# Finding the pressure that gives AlB6N7 (Fmm2) a chosen lattice parameter c

This search concerns AlB6N7 (Fmm2). We want its lattice parameter c to come to 4.4367 Å, within 0.0010 Å, by choosing the pressure. Each setting is calculated with PBE+D3(BJ) in VASP 6.6.1. Settings in between cannot be run. The allowed settings are 0, 1, 2 and 4 GPa.

The first setting tried is 0 GPa. It yields 4.4612 Å. The last result was too high. The next step follows from the fact that pressure usually shortens the lattice parameters. We therefore try 2 GPa. The run gives 4.4479 Å. A linear estimate from the last two runs points to about 3.7 GPa. We take the nearest setting, 4 GPa. The result is 4.4360 Å. This value is close enough to the target. No further runs are needed.